# Target density of CoPt3 (Cu3Au type) and the corresponding strain along [110] under uniaxial stress

For CoPt3 (Cu3Au type), the strain along [110] under uniaxial stress that brings the density to 18.02 g/cm³ within 0.01 g/cm³ was sought through calculations with BEEF-vdW in VASP 6.6.1. Calculations can be performed only at the following settings: -1.5, -0.75, 0, +0.75 and +1.5 %.

A first run was made at 0 % and gave 17.93 g/cm³. Because stretching a crystal usually lowers its density, a value that is too low indicates on which side the next setting should lie. Accordingly, -1.5 % was tried, with a result of 18.04 g/cm³. The results at -1.5 % and 0 % bracket the target. At -0.75 %, between them, 17.98 g/cm³ was obtained. The search was concluded without success. Neighbouring settings -1.5 % and -0.75 % give results on either side of 18.02 g/cm³, but outside the tolerance. A linear estimate puts the target at roughly -1.25 %, while the best available result is 18.04 g/cm³, for -1.5 %.